### Share of As replaced by Sb required for a target effective electron mass in Al5As4P (Imm2)

The share of As replaced by Sb that brings the effective electron mass of Al5As4P (Imm2) to 0.409 mₑ ± 0.004 mₑ is sought, using PBEsol in VASP. Permitted settings for the runs are 25, 50, 75 and 100 %. Intermediate values are not available.

The search begins at 25 %, with a result of 0.324 mₑ.

The opening run at the end of the available range fell short of the target. With one side excluded, 75 % is tried next. It gives 0.371 mₑ.

Right direction, too short a step. At 100 % the result is 0.407 mₑ.

The result lies within the tolerance, and no further runs are needed.